## Tuning the lattice parameter a of AlRu (CsCl type) by share of Al replaced by Si

The question here is which share of Al replaced by Si gives AlRu (CsCl type) a lattice parameter a of 2.917 Å, within 0.003 Å, and we settled it with PET-OMAD-S calculations in UPET. The available runs are restricted to 0, 25, 50, 75 and 100 %, and intermediate settings were not computed.

Starting at 0 %, we obtain 2.974 Å. With the first run at an extreme setting giving too high a value, there was only one way to go, and 50 % was run next, giving 2.930 Å. From a straight line through the two latest points, the target should lie at about 65 %. The closest setting, 75 %, gives 2.916 Å. The result falls within the tolerance, so no further runs are needed. In total the search took three runs.